### TiCoCu2 (P4mm): choosing the pressure to obtain a given lattice parameter c

Calculations with UPET 0.3.1, using PET-OMAD-S, are employed to determine the pressure at which the lattice parameter c of TiCoCu2 (P4mm) equals 5.2307 Å to within 0.0030 Å. Calculations are, however, available only at 0, 1.5, 3, 4.5 and 6 GPa, so the answer must be drawn from these settings alone.

The first run, at 0 GPa, gives 5.2596 Å. Because pressure usually shortens the lattice parameters, a value that is too high indicates which side of the range to explore. The next run, at 3 GPa, yields 5.2287 Å. As this is within the tolerance of the target, the search is complete, having required two runs in all.